The question is at which pressure the mean nearest-neighbour distance of Co3PdPt2O6 (C2/m) reaches 1.8921 Å, within 0.0020 Å. Calculations with r2SCAN in VASP provide the answer. Calculations are available only at 0, 4, 8 and 16 GPa, so the search is confined to these settings.

A first run at 8 GPa produces 1.9053 Å.
Because pressure usually brings the atoms closer together, a result that is too high points to the side of the range where 16 GPa lies, and the run at that setting gave 1.8909 Å.
This lies within the tolerance, and the search ended there.
An interpolation between the calculated points places an exact value of 1.8921 Å near 15.33 GPa.